I looked for one of 15 crystals of space group I-4 with a volume per atom of 28.826 Å³ within 0.800 Å³, calculating the candidates one by one with PET-OMat-S in UPET 0.3.1. We already have the mean atomic mass for all of them, as listed here.

| candidate | mean atomic mass (u) |
|---|---|
| ZnCuAgSnSe4 | 83.9 |
| ZnAu2SiSe4 | 100.4 |
| Al5AsP4 | 33.4 |
| Hf5SiN8 | 73.8 |
| Mg4HgTe5 | 93.6 |
| ZnAg2GeTe4 | 108.0 |
| Li2CdSiSe4 | 58.8 |
| In2HgSe4 | 106.6 |
| GaInHgSe4 | 100.1 |
| BaNiSnTe4 | 117.9 |
| AlGaIn2Sb4 | 101.7 |
| Cu2SiSnP4 | 49.7 |
| AlCuSiSe4 | 62.1 |
| ZrSi4GeN8 | 27.7 |
| BeCu2GeTe4 | 89.9 |

Within crystals of space group I-4, earlier results point to a larger volume per atom for those with a higher mean atomic mass in most cases, so I used that as a guide.

I started with AlCuSiSe4, which came out at 23.265 Å³. The value falls short, which calls for a higher mean atomic mass. ZnCuAgSnSe4, with 83.9 u, gave 25.497 Å³. Going by a straight line through the last two results, the target should lie at a mean atomic mass near 116.4 u. I chose BaNiSnTe4 (117.9 u), the closest of those not yet tried, and got 32.531 Å³. A linear estimate based on the last two runs points to a mean atomic mass of about 100.0 u, so I took GaInHgSe4, whose mean atomic mass of 100.1 u is the nearest remaining. It gave 28.596 Å³. This crystal fits the target, so no further candidates needed checking.